The question here is which of 9 films that contain cadmium has an electron affinity of 3.670 eV, within 0.040 eV. The electron affinity is calculated with PBEsol in the unnamed code, one candidate at a time. We already have the band gap of each candidate from earlier calculations. I have listed them here:

| candidate | crystal structure | film | band gap (eV) |
|---|---|---|---|
| CdHgTeS(11-20) | R3m | 6.5 Å | 1.0 |
| ZnCdHg4Se6(010) | Cm | 12.8 Å | 0.5 |
| RbCd4As3(11-20) | R-3m | 4.5 Å | 1.0 |
| ZnCdTe2(010) | Cm | 8.8 Å | 1.6 |
| Cd6TeS5(100) | C2 | 18.9 Å | 1.1 |
| Zn2Cd2SeS3(11-20) | R3m | 10.0 Å | 1.7 |
| Cd4As2S(11-20) | P3m1 | 8.9 Å | 0.9 |
| Mg2Cd3Te3Se2(010) | Cm | 6.7 Å | 1.8 |
| In4CdSb4S(11-20) | R3m | 4.5 Å | 1.2 |

In earlier results for films that contain cadmium, the ones with a larger band gap were mostly the ones whose electron affinity was smaller, and that guided the order of the search. The first calculation, for Zn2Cd2SeS3(11-20), gave 4.176 eV. The result lies above the target. The next candidate was Mg2Cd3Te3Se2(010), with a larger band gap of 1.8 eV, and it gave 3.673 eV. That matches the target of 3.670 eV within the tolerance, so this is the crystal I was looking for. It took two runs to find it.